Search over strain along [1-100] under uniaxial stress for the volume per atom of GeSb2Te4 (R-3m)

Target: a volume per atom of 28.756 Å³ for GeSb2Te4 (R-3m), to within 0.009 Å³. Variable: strain along [1-100] under uniaxial stress. Calculations: PBEsol, VASP. Calculations are available only at -2.25, -1.5, -0.75 and 0 %.

An initial calculation at 0 % gives 28.875 Å³. The result is too high. The next setting, −0.75 %, was taken on the side indicated by the fact that stretching a crystal usually gives it more volume. It gave 28.819 Å³. The straight line through the previous two results meets the target at roughly −1.59 %, so the next run is at −1.5 %, the closest setting available. It gives 28.754 Å³. This is within the tolerance of the target, and the search ends.